**Si7Ge3Sn4 (R3m): setting the lattice parameter a with the pressure**

We want to find the pressure at which Si7Ge3Sn4 (R3m) has a lattice parameter a of 4.04 Å, give or take 0.01 Å. To find it, we run PBEsol calculations in SIESTA 5.4.2. The available settings are limited to 0, 1.5, 3 and 4.5 GPa.

The first run, at 4.5 GPa, gives 4.01 Å. Our current value is too low, and pressure usually shortens the lattice parameters. The search therefore moves to 1.5 GPa, which gives 4.07 Å. A linear estimate from the last two runs points to about 3.0 GPa. The nearest setting we can use is 3 GPa, and it gives 4.04 Å. This lies within the tolerance around the target of 4.04 Å, and the search stops after three runs.